### A target effective hole mass among crystals of four elements

Here are 11 crystals of four elements. We want one whose effective hole mass comes to 2.35 mₑ, within 0.09 mₑ. Candidates are calculated one after another with r2SCAN+rVV10 in the unnamed code.

The following table shows the minimum direct gap of each candidate. These values come from earlier calculations.

| candidate | structure | minimum direct gap (eV) |
|---|---|---|
| AlGa2As2P | Pm | 1.7 |
| SnBiSbTe4 | R3m | 0.5 |
| HfTiZn2O6 | R3 | 3.6 |
| LaYGa2O6 | I-42m | 4.1 |
| YScInN3 | I4mm | 1.0 |
| PbSbS2Br | C2/m | 1.6 |
| GeBiSbTe4 | R-3m | 0.6 |
| CdGePb2O4 | I4mm | 0.9 |
| HfTa2GeO8 | Pmm2 | 1.5 |
| ScPbAsBr2 | P-6m2 | 1.3 |
| GeBi3SbTe7 | P3m1 | 0.7 |

For crystals of four elements, the minimum direct gap and the effective hole mass tend to rise together. Earlier results show that a larger minimum direct gap mostly means a larger effective hole mass. The search follows that hint.

Starting with SnBiSbTe4, we get 0.13 mₑ. The result is too low. The next pick is HfTiZn2O6, with a larger minimum direct gap of 3.6 eV. It returns 2.30 mₑ. It lies within the tolerance, so this is the crystal that was sought. The search took two runs.